**Adjusting the share of Ba replaced by Sr to set the Debye temperature of Ba6GaBiO2 (P4/mmm)**

The question was at which share of Ba replaced by Sr the Debye temperature of Ba6GaBiO2 (P4/mmm) would reach 198 K, within 3 K. Calculations with SevenNet-l3i5 in SevenNet were used to answer it. No settings other than 0, 16.7, 50, 83.3 and 100 % could be used for the runs.

The search began at 100 %, where the value came out at 206 K. The first run used the extreme setting at one end of the available range, and its value was already too high. Only settings on one side of it could therefore bring the value down, and the next run used 83.3 %, which gave 192 K. Although the target of 198 K lay between the results of the adjacent settings 83.3 % and 100 %, neither result fell within the tolerance. 83.3 % came closest, giving 192 K. Interpolating linearly between the two results, the target would have been reached at about 90 %.